For SnS2 (CdI2 type), the number of layers giving a band gap of 1.478 eV within 0.010 eV is located with PBE calculations in FLEUR. Structural relaxation was carried out beforehand with PBE+D3(BJ). Computations were restricted to 1, 2, 3 and 5 layers.

At 5 layers, the first run yields 1.356 eV.

The value from the first run, made at an extreme setting, is below the target. The search therefore moves to the settings on one side, starting with 3 layers, which gives 1.475 eV.

The target is met at 3 layers, with 1.475 eV, after two runs.